I look for the biaxial strain in the (0001) plane that gives Ba2SO (R-3m) a maximum zone-centre phonon frequency without LO shift of 278.79 cm⁻¹, within 0.90 cm⁻¹. Method: PBEsol, run in VASP 6.6.1. I can only run the calculation at -1, 0, +1 and +2 %.

Starting point 0 %. Result: 290.01 cm⁻¹. That is above the target. I cannot yet tell the direction, so I run -1 % as well. Result: 296.14 cm⁻¹. From a straight line through the last two runs: about +1.8 %. Next run at +2 %, the closest I can use. Result: 278.99 cm⁻¹. This result is within the tolerance, so no further runs are needed.